Using rev-vdW-DF2 in Quantum ESPRESSO 7.5, we calculate the mean nearest-neighbour distance of 14 crystals of three elements one at a time until we find one that reaches 2.1278 Å within 0.0400 Å. As a guide, the following table gives the known mean atomic mass of each candidate.

```
candidate	mean atomic mass (u)
TaPbC2 (P3m1)	103
Ge2NCl (Pmn2_1)	49
MgCuS2 (P4mm)	38
Sr2Bi2Se5 (P-3m1)	110
SiSI2 (C2/m)	78
ZrSn3Se8 (P-3m1)	90
TiPbCl6 (R3)	58
ZnSnS2 (P4mm)	62
MgSiF6 (P4/mmm)	21
As4IN (P3m1)	73
SiGe5C2 (P3m1)	52
B3AsN2 (R32)	23
AlB2P3 (Fmm2)	24
NbPC (R-3m)	45
```

Our choice is guided by earlier results for crystals of three elements, in which a higher mean atomic mass mostly went along with a larger mean nearest-neighbour distance.

For the first candidate, SiGe5C2, the mean nearest-neighbour distance comes to 2.1746 Å. Since the result is too high, Ge2NCl comes next. Its mean atomic mass of 49 u is lower. The calculation gives 2.1511 Å. Since this is within the tolerance of the target, this crystal is the one we were looking for.